Among 10 crystals that contain aluminium, the aim is to find a crystal with a minimum direct gap of 1.5 eV, within 0.1 eV. Each candidate is calculated in turn, using PBEsol in VASP. As a starting point, the workflow draws on earlier calculations of the volume per atom, listed here for every candidate.

| candidate | volume per atom (Å³) |
|---|---|
| Al3GaInP5 (Imm2) | 21.3 |
| AlBN2 (Pmc2_1) | 8.0 |
| Sc3AlIn2N6 (P31m) | 13.8 |
| AlGa7As5P3 (Pm) | 21.7 |
| NbAlSn2O6 (Amm2) | 12.3 |
| NbAlO4 (I-4m2) | 11.4 |
| Al4BiSb3 (Cm) | 29.9 |
| NaAlS2 (I4_1/amd) | 17.9 |
| Al2Ga3Sb3P2 (Imm2) | 25.1 |
| AlGaS3 (R-3c) | 18.1 |

Among crystals that contain aluminium, earlier results show that those with a larger volume per atom mostly have a smaller minimum direct gap. This guides the choice of the next candidate. The first calculation, for AlGa7As5P3, yields 1.0 eV. This is too low, so the next candidate should have a smaller volume per atom. The choice is AlGaS3, whose volume per atom is 18.1 Å³, and it gives 1.4 eV. The result matches the target of 1.5 eV within the tolerance, so the search stops with this crystal.